# TiTaCo9W (P3m1): finding the strain along [0001] under uniaxial stress that gives the wanted uniaxial stress

Aim: find the strain along [0001] under uniaxial stress at which TiTaCo9W (P3m1) has a uniaxial stress of 4.2 GPa, within 1.0 GPa. The runs use PET-OMat-S in UPET. Runs can only be done at -2.4, -1.2, +1.2 and +2.4 %. Nothing in between is available.

The first run, at −1.2 %, gives −4.9 GPa. Because more stretching needs more tensile stress, and the current value is too low, +1.2 % is the setting to try next. It gives 4.8 GPa. Inside the tolerance, so no further runs are needed. Two runs in all.